For GeS (single layer), find the biaxial strain in its plane that gives a band gap of 1.427 eV, to within 0.010 eV. You compute each setting with PBEsol in GPAW. You can run the calculation only at 0, +0.5, +1 and +1.5 %.

The search begins at +1 %, which gives 1.386 eV. This lies too low. To learn which way the value moves, a second run at 0 % follows, giving 1.216 eV. The last step went the wrong way, so the next run goes to the other side, to +1.5 %. It gives 1.421 eV. With this result the search is complete.